We want to find the biaxial strain in the (100) plane at which ScTaO4 (Cmmm) has a mean nearest-neighbour distance of 1.997 Å, within 0.001 Å. The runs are done with MACE-MPA-0, using MACE. It is worth stating the constraint explicitly: the only settings available for runs are -3, -2, -1 and 0 %.

A first run at 0 % yields 2.013 Å.

The value so far is too high. Since stretching a crystal usually moves its atoms apart, the next setting should lie on the side this indicates, and so we take -1 %, which gives 2.009 Å.

The last step went the right way but not far enough, so we go on to -2 %. This gives 2.004 Å.

Treating the last two runs as lying on a straight line, the target falls at about -3.4 %. At -3 %, the nearest available setting, we find 1.997 Å.

This is within the tolerance, and the search is complete after four runs.